**Finding a crystal with a wanted formation energy among crystals of three elements**

Here we look for a crystal with a formation energy of −2.60 eV/atom, within 0.08 eV/atom, among 14 crystals of three elements. One candidate at a time is calculated with r2SCAN using VASP 6.6.1. The table below collects the mean nearest-neighbour distance for all candidates, known from earlier calculations.

| candidate | structure | mean nearest-neighbour distance (Å) |
|---|---|---|
| Al3GaSe6 | Cm | 2.429 |
| Cd5Se2S3 | Cm | 2.569 |
| Co2NiPt12 | I4/m | 2.714 |
| CsAlF4 | I-4m2 | 1.912 |
| NaGaSe2 | R-3m | 2.708 |
| ZrGeO4 | Pmmm | 1.968 |
| Zn5Cd3S8 | P3m1 | 2.386 |
| Ga4CO4 | Cmc2_1 | 1.880 |
| Na2HgO2 | I4/mmm | 2.121 |
| PbTiO3 | Imma | 2.111 |
| LaSnPb2 | P4/mmm | 3.460 |
| K2PtI6 | Fm-3m | 2.977 |
| ZrTa2N3 | P-3m1 | 2.212 |
| MgZn2O3 | P-3m1 | 2.117 |

Earlier results for crystals of three elements show that those with a larger mean nearest-neighbour distance mostly have a higher formation energy. We can use this to guide the choice.

The first candidate is CsAlF4, and its formation energy comes out as −3.55 eV/atom. Because the result is too low, we choose Zn5Cd3S8, whose mean nearest-neighbour distance of 2.386 Å is larger. Its result is −0.88 eV/atom. Next, we draw a straight line through the last two results. It meets the target near a mean nearest-neighbour distance of 2.081 Å, so we take PbTiO3, the closest remaining candidate at 2.111 Å, and get −2.56 eV/atom. At −2.56 eV/atom, PbTiO3 meets the target, and the search is complete after three runs.